### Computational screening of crystals that contain lithium by Young's modulus

Among 9 crystals that contain lithium, we search for one with a Young's modulus of 66.9 GPa within 3.0 GPa. Candidates are computed one by one using MACE-MPA-0 in MACE 0.3.16. As a starting point, the table below gives the mean nearest-neighbour distance of each candidate from earlier calculations.

```
candidate   structure  mean nearest-neighbour distance (Å)
RbLiBi2O6          R3                                2.186
LiAu2Sn2Pb        R3m                                2.804
Li6SeC          P-6m2                                2.232
LiBiO3           R-3c                                1.975
LiGa2Ag          P2/m                                2.777
LiAgBi2O6          R3                                2.145
LiTi2Ag          P4mm                                2.755
Li4ZrHfO6          C2                                2.090
BaLiCuO2         Imma                                2.015
```

Earlier results for crystals that contain lithium indicate that those with a larger mean nearest-neighbour distance mostly have a lower Young's modulus, which is used to guide the search. Starting with Li4ZrHfO6 yields 162.0 GPa. Next is LiAu2Sn2Pb, whose mean nearest-neighbour distance of 2.804 Å is larger. Its result is 36.3 GPa. Next is LiTi2Ag, whose mean nearest-neighbour distance of 2.755 Å is smaller. Its result is 69.0 GPa. The result matches the target of 66.9 GPa, so this crystal is the one sought.